We sought the biaxial strain in the (100) plane at which the mean nearest-neighbour distance of WMoSeS3 (Cm) reaches 2.4036 Å within 0.0010 Å, using PET-MAD-S 1.6+D3(BJ) calculations in UPET 0.3.1. Calculations are available only at the following settings: -3, -2, -1 and 0 %.

The first run, at 0 %, gives 2.4235 Å. It is known that stretching a crystal usually moves its atoms apart. As the value so far was too high, the search moved to -2 %, where the result was 2.4092 Å. From a linear estimate based on the last two runs, the target should be reached near -2.8 %. The run at -3 %, the nearest available setting, gives 2.4030 Å. This lies within the tolerance of the target value, and the search therefore stops here.